**Screening of crystals of space group Pm for a target minimum direct gap**

To identify a crystal with a minimum direct gap of 0.777 eV (tolerance 0.070 eV) among 14 crystals of space group Pm, LDA calculations were run in GPAW 26.7.0 for one candidate at a time. These calculations were performed on structures previously relaxed with rev-vdW-DF2. For all candidates, the mean atomic mass had been determined previously. The values are listed below.

```
candidate    mean atomic mass (u)
GeSnTeSe                       99
SnPb3Te2Se2                   144
Ge8Te2Se3S3                    73
Ge3PbSe3S                      87
Ge2Pb2TeSe3                   116
Ge2Sn2Te3Se                   106
Mg2CdSnO4                      43
Sn4TeSeS2                      93
Ge7SnTe3Se5                    88
WSiBi2O8                       63
WSiAs2O8                       41
SnPb7Se6S2                    132
WSiP2O8                        33
WSiSb2O8                       49
```

Among crystals of space group Pm, earlier results showed that the minimum direct gap was mostly smaller where the mean atomic mass was higher, and candidates were chosen accordingly.

A first calculation for Ge2Sn2Te3Se yielded a minimum direct gap of 0.365 eV. Since the value fell short of the target, the next candidate had a lower mean atomic mass. This was Ge3PbSe3S (87 u), which gave 0.746 eV. This matched the target of 0.777 eV within the tolerance, so this crystal was the one being looked for.